For Co2NiRuSi8 (Cm), we search for the pressure that gives a lattice parameter c of 6.643 Å within 0.009 Å. The calculations use PET-OMAD-S in UPET 0.3.1. Only the settings 0, 4, 8 and 12 GPa are open to calculation.

At 0 GPa, the first run yields 6.664 Å.
So far the result is too high, and pressure usually shortens the lattice parameters. The search therefore continues with 4 GPa and obtains 6.617 Å.
The target of 6.643 Å lies between the results for 0 GPa and 4 GPa, two neighbouring settings, but neither result falls within the tolerance. The closer of the two is 0 GPa, with 6.664 Å. A straight line between both results reaches the target at about 1.8 GPa.